**Searching among crystals of three elements for a prescribed mean nearest-neighbour distance**

We seek, among 13 crystals of three elements, a crystal with a mean nearest-neighbour distance of 2.637 Å to within 0.040 Å. Each candidate is calculated in turn with PBE, using VASP.

Each candidate's mean atomic mass is known beforehand, as the following table shows.

\begin{tabular}{lr}
\hline
candidate & mean atomic mass (u) \\
\hline
TiPtSi (half-Heusler) & 90.3 \\
MnGeN2 (P3m1) & 38.9 \\
WMoB2 (I4\_1md) & 75.4 \\
Cd4Te3Se (P3m1) & 113.9 \\
Cs2LiBi (Cmcm) & 120.4 \\
VWN2 (P-6m2) & 65.7 \\
InAuS2 (P3m1) & 94.0 \\
WMoO6 (Pmm2) & 47.0 \\
Ti3WSi4 (Pmm2) & 55.0 \\
TiMoN2 (Cc) & 43.0 \\
TaRuO4 (Cmmm) & 57.7 \\
Zr2HfSe6 (P-3m1) & 92.8 \\
BaRu2As2 (I4/mmm) & 97.9 \\
\hline
\end{tabular}

The candidates are chosen with a rule drawn from earlier results for crystals of three elements, in which those with a higher mean atomic mass have mostly shown a larger mean nearest-neighbour distance.

The search starts with WMoB2, and the result is 2.104 Å. To raise the result, a crystal with a higher mean atomic mass is chosen, namely BaRu2As2 at 97.9 u, and it yields 2.648 Å. This meets the target 2.637 Å within the tolerance, and the search among the crystals concludes after two runs.